We ask what biaxial strain in the (11-20) plane brings the density of KNiP3O9 (R3) to 2.598 g/cm³, allowing a deviation of 0.006 g/cm³. The answer is sought through calculations with PBE in VASP 6.6.1. Only the settings -1.5, -0.75, 0, +0.75 and +1.5 % are open to calculation, which means that the value in question has to be located within this fixed set.

The search opens with a run at 0 %, which gives 2.611 g/cm³. It is known that stretching a crystal usually lowers its density. With the current value too high, this fixes the side on which the search must continue, and the run with +1.5 % returned 2.551 g/cm³.

Since the target falls between the values found at 0 % and +1.5 %, we try +0.75 %, which lies between them, and obtain 2.581 g/cm³. Although the results for 0 % and +0.75 %, which are neighbours among the available settings, bracket 2.598 g/cm³, neither falls within the tolerance, and the search closes without success. The closer result belongs to 0 %, at 2.611 g/cm³, and a linear interpolation places the target at roughly +0.33 %.